In this exercise, we look for the share of Hg replaced by Pb at which HgS (zinc blende) has a mean nearest-neighbour distance of 2.6423 Å, to within 0.0200 Å. The calculations use AM05 in SIESTA. Keep in mind that runs exist for 0, 25, 50, 75 and 100 % only.

The calculation at 0 % comes out at 2.5405 Å. With 25 %, the next run gives 2.5865 Å. This is the only direction left, because the first run used the last setting at one end of the range and its value was too low.

The linear estimate from the last two runs is about 55 %. Of the available settings, 50 % is nearest. It gives 2.6334 Å. This lies within the tolerance of the target, so no further runs are needed.